**Bulk modulus as a selection criterion for crystals that contain cadmium**

Among 15 crystals that contain cadmium, one is sought whose bulk modulus lies within 5 GPa of 145 GPa. The bulk modulus is obtained candidate by candidate from SevenNet-l3i5+D3(BJ) calculations in SevenNet.

The formation energy of each candidate is known from earlier calculations and is listed below.

```
candidate    structure  formation energy (eV/atom)
Cd2GeSnO6           R3                      -1.457
Zn4CdTe5           R3m                      -0.386
CdGeCl6             R3                      -1.021
Be3Cd3Se5S        P3m1                      -0.594
Cd3HgTe2Se2       P3m1                      -0.372
CdS           wurtzite                      -0.680
MgCd4O5            R3m                      -1.309
Mg4ZnCdO6           Pm                      -2.260
MgZn2Cd3Te6       P3m1                      -0.429
ZnCdSe2            R3m                      -0.590
In2Cd3SnO8          Cm                      -1.346
Mg4CdO5           Immm                      -2.428
MgHf2CdO6           R3                      -2.915
CdSnO3             R32                      -1.469
AlInCdO4           R3m                      -1.938
```

Within crystals that contain cadmium, earlier work shows that a lower bulk modulus is mostly found together with a higher formation energy, and candidates are chosen accordingly.

1. The search begins with MgZn2Cd3Te6, which gives 41 GPa.
2. The result falls short of the target. The next candidate is therefore AlInCdO4, whose formation energy is lower at -1.938 eV/atom, and it yields 157 GPa.
3. The value lies above the target, so CdSnO3, whose formation energy of -1.469 eV/atom is higher, is calculated next, giving 145 GPa.

The result falls within the tolerance of the target, so this is the crystal being sought.